## Target ionisation energy in films that contain selenium

The aim is to find which of 11 films that contain selenium has an ionisation energy of 5.859 eV, within 0.040 eV. The ionisation energy is calculated for one candidate at a time with PBE in GPAW. The table lists the band gap of each candidate, taken from earlier calculations.

| candidate | crystal structure | film | band gap (eV) |
|---|---|---|---|
| InCuSeS(11-20) | P3m1 | 4.0 Å | 1.0 |
| Mg3Cd3Te2SeS3(10-10) | P31m | 6.5 Å | 2.1 |
| Bi2Se3(100) | Pnma | 5.8 Å | 1.0 |
| MgZn3Se2S2(11-20) | P3m1 | 4.0 Å | 2.9 |
| Na3AsSe4(100) | P-42_1c | 11.1 Å | 0.9 |
| GeSe2(010) | Fdd2 | 10.1 Å | 1.0 |
| YPbPSe(110) | P4/mmm | 8.9 Å | 0.1 |
| Zn4TeSe2S(11-20) | P3m1 | 4.1 Å | 2.8 |
| Zn3Te2Se(10-10) | – | 11 Å, Se at the surface | 1.4 |
| ZnCdSeS(11-20) | R3m | 8.2 Å | 1.7 |
| MgZnSeS(11-20) | P3m1 | 6.1 Å | 2.7 |

Among films that contain selenium, a larger band gap has mostly gone with a higher ionisation energy in earlier results. The choice of candidates follows this trend.

The first candidate is InCuSeS(11-20), with an ionisation energy of 5.062 eV. The value falls short of the target, so the search moves to a larger band gap. Mg3Cd3Te2SeS3(10-10), at 2.1 eV, gives 5.933 eV. Fitting a straight line to the last two points gives a target band gap near 2.0 eV. ZnCdSeS(11-20), with 1.7 eV, is the nearest candidate left and gives 5.863 eV. This crystal is the one that was looked for, and the search ends here.